We look for the strain along [001] under uniaxial stress at which Rb8GeSnS8 (F-43m) has a volume per atom of 32.460 Å³, within 0.010 Å³. The runs use PBEsol in VASP 6.6.1. Runs can be carried out at 0, +0.5, +1 and +1.5 % and at no other setting.

At 0 %, the first run yields 32.274 Å³.

With the value too low, the next setting is chosen on the side indicated by physics: stretching a crystal usually gives it more volume. This gives +1 %, with the result 32.458 Å³. This meets the target 32.460 Å³ within the tolerance. The search ends, having taken two runs.